Calculations with LDA, done in VASP, are used to find the biaxial strain in the (001) plane at which the maximum atomic spin moment of Fe2Co2N (P4/mmm) comes to 1.99 μB, within a tolerance of 0.01 μB. All geometries had been relaxed with PBE prior to the calculations reported here. For reference, the available settings are -1.6, -0.8, 0, +0.8 and +1.6 %, and no others.

The search starts at 0 %, with a result of 2.15 μB. The value is above the target, and a single run cannot tell the direction, so we try +0.8 % next. The result is 2.22 μB. A linear estimate based on the two most recent runs points to about −1.83 %. Running at the nearest setting, −1.6 %, gives 1.99 μB. That is close enough to the target of 1.99 μB, and the search stops here.